Which of 9 crystals that contain arsenic has a maximum zone-centre phonon frequency without LO shift of 418 cm⁻¹, within 9 cm⁻¹? The maximum zone-centre phonon frequency without LO shift is calculated with PET-OMAD-S+D3(BJ) in UPET, one candidate at a time. The table gives the bulk modulus of every candidate from earlier calculations.

```
candidate    structure  bulk modulus (GPa)
AlGa5As4P2          R3                  75
Al5GaAs2P4          Cm                  82
Al4SbAs3           R3m                  66
Al2AsP            P3m1                  83
Al3AsPN           P3m1                  98
GaIn2AsN2         Imm2                 110
AlGa3SbAs3        Amm2                  65
Al2In5SbAs6       Imm2                  60
Ir2SbAsS2         P2_1                 170
```

For crystals that contain arsenic, earlier results link a higher bulk modulus to a higher maximum zone-centre phonon frequency without LO shift in most cases. The choice follows this rule.

Starting with GaIn2AsN2 gives a maximum zone-centre phonon frequency without LO shift of 573 cm⁻¹. The value lies above the target, so AlGa3SbAs3 is chosen for its lower bulk modulus, 65 GPa. It yields 341 cm⁻¹. Following a linear estimate, the target should lie at a bulk modulus of about 80 GPa. No remaining crystal is closer to this than Al5GaAs2P4, at 82 GPa. Its result is 448 cm⁻¹. Drawing a straight line through the two most recent results points to a bulk modulus of roughly 77 GPa. Among the candidates left, AlGa5As4P2 lies closest, at 75 GPa, and its calculation returned 412 cm⁻¹. After four runs, AlGa5As4P2 meets the target with 412 cm⁻¹.